**Search among crystals that contain sulfur for a target band gap**

Target: a band gap of 0.70 eV, within 0.03 eV. Candidates: 16 crystals that contain sulfur. Each is calculated with PBEsol+D3(BJ) in GPAW, one at a time. The geometries used here come from a prior PBE+D3(BJ) relaxation. For each candidate, the mean atomic mass is known in advance. The values are:

| candidate | mean atomic mass (u) |
|---|---|
| Bi2Sb2TeSe3S2 (Pm) | 109 |
| Al2S3 (P-3m1) | 30 |
| In4TeSe2S (P3m1) | 97 |
| Sb4Se3S3 (P2/m) | 82 |
| In2SeS (Pm) | 85 |
| In6Te5S (Cm) | 113 |
| Ga4TeSe2S (P3m1) | 75 |
| SeS2 (C2) | 48 |
| Sb2S3 (C2/m) | 68 |
| Ga2In6Se5S3 (Pm) | 82 |
| Ga4Te2SeS (P3m1) | 81 |
| Al4TeSe2S (P3m1) | 53 |
| Sn2SeS3 (Pm) | 69 |
| GaInTeS (R3m) | 86 |
| Sn3SeS5 (P3m1) | 66 |
| Ga3In9TeSe6S5 (P31m) | 84 |

For crystals that contain sulfur, a higher mean atomic mass mostly goes with a smaller band gap. The choice of candidate follows this.

1. First candidate: Al2S3. Result: 0.95 eV.
2. This is too high. A crystal with a higher mean atomic mass is next: SeS2, with 48 u. It gives 1.30 eV.
3. SeS2 did not follow the expected trend. Its result moved away from the target, so the mean atomic mass does not explain everything. The search continues. To bring the value down, a crystal with a higher mean atomic mass is chosen. This is GaInTeS (86 u), which gives 0.31 eV.
4. Drawing a straight line through the last two results gives a mean atomic mass near 71 u. Next is Sn2SeS3, with 69 u. It gives 0.65 eV.
5. The linear estimate for the mean atomic mass is about 66 u. Sn3SeS5 comes closest among the remaining candidates, at 66 u. Result: 0.71 eV.

This is the crystal sought. The search ends after five runs.